For SiSn (wurtzite), we search for the pressure that gives a band gap of 0.88 eV, with a tolerance of 0.01 eV. The calculations use LAK in VASP 6.6.1. You can pick from 0, 1, 2 and 4 GPa, and no other settings are possible for the runs.

Our starting point is 0 GPa, with a result of 0.73 eV.

The first run, at the outermost setting, gave a value that is too low. With that, the search can only move in one direction. Next comes 1 GPa, with a result of 0.77 eV.

Drawing a straight line through the last two results, the target lies near 3.7 GPa. The nearest available setting, 4 GPa, gives 0.88 eV.

This is within the tolerance of the target, so the search stops here.

To keep track of what was done, the runs are summarised here in the order they were made.

| pressure (GPa) | band gap (eV) |
|---|---|
| 0 | 0.73 |
| 1 | 0.77 |
| 4 | 0.88 |